Selection among crystals that contain chlorine by minimum direct gap

Which of the 11 crystals that contain chlorine has a minimum direct gap of 8.7 eV, to within 0.2 eV? Calculations with PBE0@PBE in GPAW 26.7.0 answer this, taking one candidate at a time. The geometries were taken from a prior relaxation with r2SCAN. The mean atomic mass of each candidate is already known and is listed below.

<table>
<tr><th>candidate</th><th>structure</th><th>mean atomic mass (u)</th></tr>
<tr><td>Na3YCl6</td><td>Fm-3m</td><td>37</td></tr>
<tr><td>K2SnI4BrCl</td><td>I4mm</td><td>91</td></tr>
<tr><td>Li2ClF</td><td>P4/mmm</td><td>17</td></tr>
<tr><td>CsTlCl3</td><td>Fm-3m</td><td>89</td></tr>
<tr><td>CsCl</td><td>rock salt</td><td>84</td></tr>
<tr><td>Ca4CCl4</td><td>I4/mmm</td><td>35</td></tr>
<tr><td>RbK2Cl3</td><td>Immm</td><td>45</td></tr>
<tr><td>Cs2SnI4BrCl</td><td>I4mm</td><td>112</td></tr>
<tr><td>Na3BrCl2</td><td>I4/mmm</td><td>37</td></tr>
<tr><td>Cs2AgBiCl6</td><td>Fm-3m</td><td>80</td></tr>
<tr><td>CsNaCl2</td><td>Cmcm</td><td>57</td></tr>
</table>

In earlier results for crystals that contain chlorine, the minimum direct gap mostly falls as the mean atomic mass rises: a higher mean atomic mass goes with a smaller minimum direct gap. The candidates are chosen accordingly.

1. Starting with RbK2Cl3, the calculated minimum direct gap is 7.1 eV.
2. Since the value lies below the target, Li2ClF is chosen for its lower mean atomic mass of 17 u. It yields 8.7 eV.

This is the crystal sought. The search is complete after two runs.